There are 9 crystals of two elements to choose from. We look for one with a band gap of 1.9 eV, within 0.2 eV, calculating one candidate at a time with LDA in ABINIT. Before these calculations, the structures were relaxed with r2SCAN.

For each candidate, the mean atomic mass is known in advance, as listed below.

| candidate | mean atomic mass (u) |
|---|---|
| SiO2 (P6_3/mmc) | 20.03 |
| K2Te (antifluorite) | 68.60 |
| SiO2 (P3_121) | 20.03 |
| ZrO2 (P4_2/mnm) | 41.07 |
| SiC (P3m1) | 20.05 |
| MoP (WC type) | 63.46 |
| SiGe (wurtzite) | 50.36 |
| YSb (zinc blende) | 105.33 |
| MoB2 (I4_1/amd) | 39.19 |

Among crystals of two elements, a higher mean atomic mass has in earlier results mostly gone together with a smaller band gap. The search draws on this tendency. We begin with MoB2, which gives 0.0 eV. This is too low, so a crystal with a lower mean atomic mass comes next. It is SiO2 (P6_3/mmc), with a mean atomic mass of 20.03 u, and it gives 5.4 eV. Since the value is too high, the next candidate should have a higher mean atomic mass. For SiC (20.05 u), the result is 1.9 eV. The tolerance is satisfied. The search ends with this crystal.